The aim is to find which of 10 films with (11-20) faces has a surface energy of 1.44 J/m², to within 0.05 J/m². The surface energy is calculated for one candidate at a time with SevenNet-l3i5+D3(BJ) in SevenNet. The candidates and their mean nearest-neighbour distance, as obtained in earlier calculations, are tabulated below.

| candidate | crystal structure | film | mean nearest-neighbour distance (Å) |
|---|---|---|---|
| ScAlO3(11-20) | R3m | 11.2 Å | 1.878 |
| KSrCO3F(11-20) | P-6m2 | 10.5 Å | 1.832 |
| BeCdHgTe3(11-20) | P3m1 | 4.5 Å | 2.577 |
| Sc2O3(11-20) | R3m | 5.1 Å | 1.979 |
| Zn3CdO4(11-20) | P3m1 | 6.7 Å | 1.958 |
| AlGa2N3(11-20) | P3m1 | 6.3 Å | 1.865 |
| GdY2N3(11-20) | P-3m1 | 3.4 Å | 2.173 |
| CdS(11-20) | wurtzite | 4.2 Å | 2.473 |
| MgZnSe2(11-20) | R3m | 12.2 Å | 2.458 |
| ZnCdTe2(11-20) | R3m | 6.6 Å | 2.661 |

Earlier results for films with (11-20) faces show that those with a larger mean nearest-neighbour distance mostly have a lower surface energy, and this guides the choice of candidates.

The search starts with AlGa2N3(11-20), which gives 2.25 J/m².

This is too high, so a crystal with a larger mean nearest-neighbour distance comes next: GdY2N3(11-20), whose mean nearest-neighbour distance is 2.173 Å. It gives 1.63 J/m².

The result lies above the target. The next choice, MgZnSe2(11-20), has a larger mean nearest-neighbour distance of 2.458 Å and gives 0.62 J/m².

The search ends without a match. Judging by the results so far and the rule used to guide the search, the sought crystal should have a mean nearest-neighbour distance between 2.173 Å and 2.458 Å, yet none of the untried candidates falls within that range. The closest result was that of GdY2N3(11-20), at 1.63 J/m².